# Locating the pressure at which NbMoN2 (P-3m1) attains a target lattice parameter c

We determine the pressure at which the lattice parameter c of NbMoN2 (P-3m1) reaches 11.14 Å to within 0.01 Å, using PET-OMAD-S calculations in UPET. Runs are available exclusively at 0, 5, 10 and 15 GPa, and no intermediate settings were examined.

A first run is performed at 0 GPa and gives 11.25 Å. The present value is too high. Because pressure usually shortens the lattice parameters, the appropriate next setting is 5 GPa, and this yields 11.21 Å. A straight line through the last two runs reaches the target at approximately 13.8 GPa. The nearest available setting, 15 GPa, gives 11.14 Å. As this matches 11.14 Å within the tolerance, the procedure is complete after three runs.

The table below collects every run reported here, in the sequence in which it was performed.

```
pressure (GPa)  c (Å)
0               11.25
5               11.21
15              11.14
```